### Finding a match for a given maximum zone-centre phonon frequency without LO shift in crystals that contain calcium

There are 10 crystals that contain calcium. We need one with a maximum zone-centre phonon frequency without LO shift of 452.7 cm⁻¹ within 7.0 cm⁻¹. Each candidate is run separately with PBEsol in Quantum ESPRESSO. Volume per atom for each candidate, known from earlier calculations:

| candidate | volume per atom (Å³) |
|---|---|
| SrCa3O4 (C2/m) | 14.4 |
| CaPbF4 (R-3m) | 15.2 |
| Ca2ZnP2 (I4/mmm) | 25.0 |
| CsCaBr3 (P6_3/mmc) | 36.2 |
| CaPd2P2 (I4/mmm) | 16.3 |
| Ca2ZnN2 (I4/mmm) | 15.6 |
| CaAl2Si2 (P-3m1) | 20.6 |
| Ca3BiN (Pm-3m) | 22.7 |
| BaCa2PbO (P4/mmm) | 25.9 |
| Ca2ZnAs2 (I4/mmm) | 27.2 |

In earlier results for crystals that contain calcium, volume per atom and maximum zone-centre phonon frequency without LO shift mostly move in opposite directions. A larger volume per atom points to a lower maximum zone-centre phonon frequency without LO shift. The next candidate is picked on that basis. The first run is on Ca2ZnN2. It gives 681.5 cm⁻¹. Above target. Next candidate: Ca2ZnAs2, whose volume per atom is larger at 27.2 Å³. Result: 331.4 cm⁻¹. A straight line through the last two results puts the target at a volume per atom of about 23.2 Å³. Of those left, Ca3BiN comes nearest (22.7 Å³). It gives 299.1 cm⁻¹. Ca3BiN went the wrong way. So the volume per atom is not all that counts. We go on. Since the result lies below the target, I choose a candidate with a smaller volume per atom. It is CaPd2P2 (16.3 Å³), and the result is 453.8 cm⁻¹. That matches the target of 452.7 cm⁻¹. This is the crystal sought.